The goal is a minimum direct gap of 1.924 eV, within 0.090 eV, and the candidates are 16 crystals that contain selenium. Calculations with r2SCAN in VASP are done for one candidate at a time. Structural relaxation was done in advance with HSE06+D3, and these calculations start from the relaxed structures. The table below lists the mean atomic mass of each candidate, which is already known.

```
candidate,mean atomic mass (u)
Zn2Al2Se5 (P-3m1),64
InSe (R3m),97
Mg2Al2Se5 (P-3m1),55
GaSe (R3m),74
H4SeCN2 (Pmc2_1),15
Bi6Te3Se4S2 (Cm),134
As2Se3 (C2/m),77
AsSe2 (C2),78
Bi3SbTe4Se2 (Pm),142
Ca2Al2Se5 (P-3m1),59
Al2Se5 (C2/m),64
Se2C (Pbcn),57
Bi2Te2Se (R-3m),150
Al2Cd2Se5 (P-3m1),75
MoSe2 (P6_3/mmc),85
Hf2TiSe5S (P3m1),92
```

Among crystals that contain selenium, a higher mean atomic mass has mostly gone together with a smaller minimum direct gap in earlier results, and the search uses this to choose the next candidate.

Starting with Al2Cd2Se5, the calculated minimum direct gap is 1.045 eV.

That is too low. A candidate with a lower mean atomic mass is needed, so H4SeCN2 (15 u) comes next and gives 3.281 eV.

A straight line through the last two results puts the target at a mean atomic mass of about 51 u. Of the candidates left, Mg2Al2Se5 comes nearest, at 55 u, and it gives 1.889 eV.

That value is close enough to 1.924 eV, so this crystal is the one sought, found after three runs.